We search 11 crystals of space group C2/m that contain fluorine for one with an effective electron mass of 0.426 mₑ to within 0.020 mₑ, computing each candidate in turn with PBEsol in VASP 6.6.1. For each candidate, the band gap is known from earlier calculations and is listed below.

```
candidate,band gap (eV)
Zn3CdF8,2.977
Be3CdF8,5.194
Mg3CdH2F6,4.852
Sr3CdF8,4.940
Li6H5F,3.696
InAsOF5,1.265
InPOF5,2.793
Ba2GeSnF12,5.245
Cd2HgF6,1.962
Ba2SiGeF12,6.035
InSbOF5,0.557
```

For crystals of space group C2/m that contain fluorine, a larger effective electron mass has mostly been found together with a larger band gap, and the selection relies on this. We start with Ba2SiGeF12, which gives 0.896 mₑ. Too high: the next candidate needs a smaller band gap. Li6H5F, at 3.696 eV, yields 0.504 mₑ. The last two results, joined by a straight line, point to a band gap of roughly 3.231 eV. Zn3CdF8, with 2.977 eV, is nearest among those left and returns 0.424 mₑ. This is the crystal sought, and the search ends after three runs.